## Screening films that contain molybdenum for a given density of states near the Fermi level

Which of 10 films that contain molybdenum has a density of states near the Fermi level of 0.645 states/eV per atom, within 0.020 states/eV per atom? I calculate the density of states near the Fermi level one candidate at a time with PBE in VASP 6.6.1.

Earlier calculations supply the following mean nearest-neighbour distances for the candidates.

| candidate | crystal structure | film | mean nearest-neighbour distance (Å) |
|---|---|---|---|
| HfMoC(11-20) | P3m1 | 4.7 Å | 2.09 |
| MoAsP(010) | Cmc2_1 | 5.8 Å | 2.42 |
| Ni2WMo(001) | – | 11 Å, W at the surface | 2.52 |
| AlMo3(010) | Immm | 8.8 Å | 2.64 |
| Ta2Mo(001) | Fmmm | 6.8 Å | 2.71 |
| PtMo(100) | Pmma | 11.3 Å | 2.70 |
| Nb2WMo2(101) | I4/mmm | 6.3 Å | 2.60 |
| WMoSi4(110) | C2/m | 6.0 Å | 2.54 |
| Al2Mo(010) | Cmmm | 6.1 Å | 2.67 |
| WMoC(010) | P2_12_12 | 7.8 Å | 2.09 |

Earlier results for films that contain molybdenum show that those with a larger mean nearest-neighbour distance mostly have a higher density of states near the Fermi level. I use this to guide the choice.

1. I start with Nb2WMo2(101), which gives 1.083 states/eV per atom.
2. That is too high, so I turn to a crystal with a smaller mean nearest-neighbour distance: HfMoC(11-20), at 2.09 Å. It gives 0.632 states/eV per atom.

The result is close enough to 0.645 states/eV per atom. I take this crystal as the answer.